The task is to find the pressure at which Hf3Si3N8 (C2) has a band gap of 3.49 eV, within 0.01 eV, using GLLB-SC in GPAW 26.7.0. Structural relaxation preceded these calculations and used r2SCAN. Calculations are available only at the following settings: 0, 5, 10 and 20 GPa.

The first run, at 0 GPa, gives 3.65 eV. A value that is too high at an extreme setting leaves one direction open. The search moves to 5 GPa, which gives 3.56 eV. A straight line through the last two runs reaches the target at about 8.9 GPa. The nearest available setting, 10 GPa, gives 3.49 eV. This is within the tolerance, which ends the search after three runs.

All runs, in the order performed, are collected in the table below.

| pressure (GPa) | band gap (eV) |
|---|---|
| 0 | 3.65 |
| 5 | 3.56 |
| 10 | 3.49 |